## Dependence of the mean nearest-neighbour distance of Zn3Cd2S5 (R3m) on biaxial strain in the (11-20) plane

The question addressed was at what biaxial strain in the (11-20) plane the mean nearest-neighbour distance of Zn3Cd2S5 (R3m) would be 2.338 Å, with a tolerance of 0.001 Å. It was answered by a series of PBEsol calculations in VASP. The calculations were restricted to -3, -2, -1 and 0 %, and no other settings were available.

The initial setting was 0 %, for which 2.358 Å was obtained. The current value was too high, and because stretching a crystal usually moves its atoms apart, the search turned to the side this implied. At -1 % the result was 2.347 Å.

A straight line through the last two results reached the target at about -1.8 %. The nearest available setting was -2 %, which gave 2.338 Å. The value was within the tolerance, so the search concluded after three runs.